Which of 10 crystals of three elements has a volume per atom of 11.10 Å³, within 0.50 Å³, is determined with SCAN+rVV10 in VASP, the volume per atom being calculated for one candidate at a time.

Known values of the mean atomic mass are given for all candidates in the following table.

\begin{tabular}{lr}
\hline
candidate & mean atomic mass (u) \\
\hline
TiCoSi (P-62m) & 45 \\
HfPbO4 (I4\_1md) & 75 \\
SrHfO3 (I4/mcm) & 63 \\
Bi2Te2Se (R-3m) & 150 \\
GaInS3 (Cmc2\_1) & 56 \\
CaHF (half-Heusler) & 20 \\
YAuO2 (R-3m) & 79 \\
SmB5C (P4mm) & 31 \\
Ti2TaW5 (I4/mmm) & 149 \\
CdSiP2 (I-42d) & 51 \\
\hline
\end{tabular}

Earlier results for crystals of three elements show that a higher mean atomic mass mostly goes with a larger volume per atom. This is used to guide the choice.

1. A volume per atom of 22.21 Å³ is obtained for the first candidate, GaInS3.
2. Since the target has been exceeded, SmB5C is chosen for its lower mean atomic mass of 31 u, and it gives 9.53 Å³.
3. A mean atomic mass of about 34 u is estimated for the target by a straight line through the last two points. TiCoSi, with 45 u, comes nearest and yields 12.56 Å³.

The search ends without a match. The mean atomic mass of the wanted crystal is placed between 31 u and 45 u by the results so far and by the rule that guided the search. None of the candidates not yet tried lies in that range. Closest was TiCoSi, at 12.56 Å³.